Among 12 crystals that contain titanium, the search is for a crystal with a Fermi velocity of 4.373 ×10⁵ m/s, within 0.090 ×10⁵ m/s, and the candidates are taken one by one and calculated with PBE using SIESTA 5.4.2. The calculations start from crystal structures that had already been relaxed with r2SCAN. The table below lists the candidates together with their mean atomic mass, which is already known.

| candidate | structure | mean atomic mass (u) |
|---|---|---|
| TiCuRhW | P4mm | 99.54 |
| TiCuIrW | P4mm | 121.87 |
| TiGa2 | I4/mmm | 62.44 |
| TiTaRu2 | P-6m2 | 107.74 |
| TiWSiC | Pmm2 | 67.95 |
| Ti2CuAg | P3m1 | 66.79 |
| TiTaRu2 | P4/mmm | 107.74 |
| TiIn2 | I4/mmm | 92.50 |
| TiCuPtW | P4mm | 122.58 |
| TiAl2 | I4/mmm | 33.94 |
| TiMoC2 | R-3m | 41.96 |
| TiCuRuW | P4mm | 99.08 |

Earlier results for crystals that contain titanium show that those with a higher mean atomic mass mostly have a lower Fermi velocity, and this trend guides the choice of candidates.

For the first candidate, TiCuIrW, the result is 2.521 ×10⁵ m/s. This falls short of the target, and the search therefore turns to a crystal with a lower mean atomic mass, namely Ti2CuAg (66.79 u). Its result is 1.972 ×10⁵ m/s. The result for Ti2CuAg moved away from the target, contrary to the rule of thumb, which shows that the mean atomic mass is not all that counts. The search nevertheless continues. Because the value is below the target, TiAl2 is tried next, since its mean atomic mass of 33.94 u is lower. It returns 4.486 ×10⁵ m/s. From a straight line through the last two results, the target should correspond to a mean atomic mass of roughly 35.42 u, and the nearest remaining candidate, TiMoC2 with 41.96 u, gives 5.227 ×10⁵ m/s. Against the rule of thumb, TiMoC2 takes the value further from the target, so the mean atomic mass evidently does not decide the outcome on its own. The search goes on from here. With the value too high, the next choice is TiGa2, which has a higher mean atomic mass of 62.44 u and gives 4.312 ×10⁵ m/s. This crystal thus meets the target of 4.373 ×10⁵ m/s, which concludes the search.